I want to find, among 13 crystals of space group P4/mmm, one with a maximum zone-centre phonon frequency without LO shift of 187 cm⁻¹, within 20 cm⁻¹. I compute the candidates one after another with PET-OMat-S in UPET 0.3.1.

Known beforehand is the mean atomic mass of each candidate, as listed here:

```
candidate    mean atomic mass (u)
Ba2VSnO6                     54.0
Sr2MnOsO6                    51.6
TaRhRu2                     121.5
AuPd2Sn                     132.1
NiAg2Au4Pt                  157.2
Ba2ScTaO6                    59.7
VWN2                         65.7
Ti2TaAl12Mo                  43.5
K2RuMoO6                     37.1
Ti6AlGaC2                    40.8
MgNbPt2                     126.8
GaCuRe2                     126.4
Mn3Fe13                      55.7
```

Earlier results for crystals of space group P4/mmm show that those with a higher mean atomic mass mostly have a lower maximum zone-centre phonon frequency without LO shift. I use this to guide the choice of the next candidate.

For the first candidate, Ti2TaAl12Mo, the result is 360 cm⁻¹.

The value is above the target. I move to Ba2ScTaO6, whose mean atomic mass is higher (59.7 u), and obtain 720 cm⁻¹.

The result for Ba2ScTaO6 went against the expected direction, so the mean atomic mass is not all that matters. I carry on with the search. With the result above the target, I go to a higher mean atomic mass and calculate NiAg2Au4Pt (157.2 u). It gives 180 cm⁻¹.

With this crystal the target is met, and I end the search after three runs.